# Finding the share of Ba replaced by Sr that gives BaO2 (I4/mmm) a chosen band gap

The question here is which share of Ba replaced by Sr sets the band gap of BaO2 (I4/mmm) to 5.43 eV, within 0.06 eV, and we answer it with DD-r2SCANH calculations in the unnamed plane-wave code. Before these calculations, the crystal structures are relaxed with HSE06. The available settings are 0, 25, 50, 75 and 100 %, and no others.

We start at 50 % and obtain 5.74 eV.

The value is too high. With only one run we cannot tell the direction, so we try 75 % as well and obtain 6.03 eV.

The last two runs, joined by a straight line, point to about 23 %. At 25 %, the nearest available setting, the result is 5.44 eV.

The value falls within the tolerance, and the search concludes here.

The table below lists every run described above in the order in which it was made.

```
share replaced (%)  band gap (eV)
50                           5.74
75                           6.03
25                           5.44
```